Dependence of the mean nearest-neighbour distance of Cs2NaLaCl6 (P4/mmm) on pressure

Calculations with r2SCAN, carried out in VASP, are used to find the pressure that brings the mean nearest-neighbour distance of Cs2NaLaCl6 (P4/mmm) to 2.8230 Å, within 0.0100 Å. The data cover the settings 0, 2, 4, 6 and 8 GPa and no others.

At 0 GPa, the starting point, the result is 2.9727 Å. So far the result is too high, and pressure usually brings the atoms closer together. The search therefore moves to 2 GPa, which gives 2.8848 Å. Drawing a straight line through the two latest results puts the target near 3.4 GPa. At 4 GPa, the nearest setting, the result is 2.8199 Å. Here the result is close enough to 2.8230 Å to fall within the tolerance, which ends the search.